Among 9 crystals that contain hafnium, one with a longitudinal speed of sound of 6.01 km/s (tolerance 0.10 km/s) is sought. Each candidate is calculated in turn at the PET-OMat-S level in UPET.

Values of mean nearest-neighbour distance for each candidate, from earlier calculations, are listed below.

| candidate | structure | mean nearest-neighbour distance (Å) |
|---|---|---|
| ZrHfS | Imm2 | 2.64 |
| Hf2VO6 | P-3m1 | 2.13 |
| Hf3RuN4 | R-3m | 2.22 |
| HfCr2AlN4 | P2/m | 2.08 |
| HfVN2 | P-3m1 | 2.18 |
| ZrHf2NiSi4 | Pm | 2.50 |
| HfTi3NbN5 | I4mm | 2.14 |
| ZrHfRuN3 | P2_1/m | 2.17 |
| Hf2TiVN4 | Cmmm | 2.19 |

For crystals that contain hafnium, earlier results indicate that a larger mean nearest-neighbour distance mostly goes with a lower longitudinal speed of sound. The next candidate is chosen on this basis. Starting with HfVN2, the result is 6.41 km/s. Since the value is above the target, Hf3RuN4 is chosen next for its larger mean nearest-neighbour distance of 2.22 Å. It yields 6.01 km/s. The crystal therefore matches the target, and no further candidates are needed.